### Lattice parameter a of KPb2PCl2 (P-6m2) against pressure, aiming for a target value

This search looks for the pressure giving KPb2PCl2 (P-6m2) a lattice parameter a of 3.844 Å, with a tolerance of 0.010 Å. Each run is a PBEsol calculation in VASP. For reference, the available settings are 0, 2, 4, 6 and 8 GPa, and no others.

First run at 6 GPa: 3.898 Å. 8 GPa was chosen next because pressure usually shortens the lattice parameters and the last value was too high. It comes out at 3.842 Å. That is within the tolerance of the target, so the search stops here after two runs. If one interpolates between the runs, the setting for exactly 3.844 Å comes out near 7.93 GPa.